Using r2SCAN in VASP, we look for the thickness of a film with (001) faces that brings the work function of In (bcc) to 3.875 eV, within 0.010 eV. The structures come from an earlier relaxation with PBE. We restrict the search to 5.7, 7.6, 9.5 and 11.4 Å, since these are the only settings at which a run is possible.

We begin at 7.6 Å, which gives 4.022 eV. The value lies above the target. A single run gives no direction, so we add a second run at 11.4 Å, which gives 3.869 eV. This is within the tolerance, so the search stops here.